### The biaxial strain in the (0001) plane at which InCuP2Se6 (P-31c) reaches a target mean nearest-neighbour distance

Runs with SevenNet-0+D3(BJ) in SevenNet 0.13.0 are used to determine the biaxial strain in the (0001) plane at which InCuP2Se6 (P-31c) has a mean nearest-neighbour distance of 2.3148 Å, within 0.0004 Å. The settings open to calculation are limited to -0.75, 0, +0.75 and +1.5 %.

The first run, at 0 %, gives 2.3177 Å.

At this stage the result is too high. It is known that stretching a crystal usually moves its atoms apart, so the search moved to −0.75 %, which gave 2.3150 Å. This meets the target within the tolerance, so the search is complete after two runs.